The runs below search 13 crystals that contain phosphorus for one whose maximum zone-centre phonon frequency without LO shift is 323.20 cm⁻¹, allowing 30.00 cm⁻¹ either way. Each run covers one candidate and uses MACE-MPA-0 in MACE 0.3.16.

Earlier calculations give the mean nearest-neighbour distance for every candidate, as shown in the following table.

| candidate | mean nearest-neighbour distance (Å) |
|---|---|
| Al2In3P5 (R3m) | 2.47 |
| Sr4Bi2PN (Amm2) | 2.87 |
| Ni2AsP (C2/m) | 2.32 |
| AlIn4As2P3 (Cm) | 2.52 |
| AlB2Sb2P (P3m1) | 2.30 |
| Al3SbAsP (Cm) | 2.44 |
| NbVPC (R3m) | 2.21 |
| TaBiP2O10 (Pm) | 1.72 |
| Al2GaInP4 (P3m1) | 2.41 |
| GaOs2P (P2_1) | 2.30 |
| WPN3 (Amm2) | 1.71 |
| B4SbAsP2 (Pmm2) | 2.04 |
| InCd2PO2 (I4/mmm) | 2.33 |

Among crystals that contain phosphorus, earlier results suggest that the maximum zone-centre phonon frequency without LO shift mostly falls as the mean nearest-neighbour distance rises. The search uses this to choose the next candidate.

1. WPN3 is calculated first, with a result of 985.29 cm⁻¹.
2. To bring the result down, the search picks a crystal with a larger mean nearest-neighbour distance: AlIn4As2P3 (2.52 Å). It gives 394.92 cm⁻¹.
3. Too high, so the next choice is Sr4Bi2PN, whose mean nearest-neighbour distance is larger (2.87 Å). The result is 343.57 cm⁻¹.

It matches the target of 323.20 cm⁻¹, so the search ends here.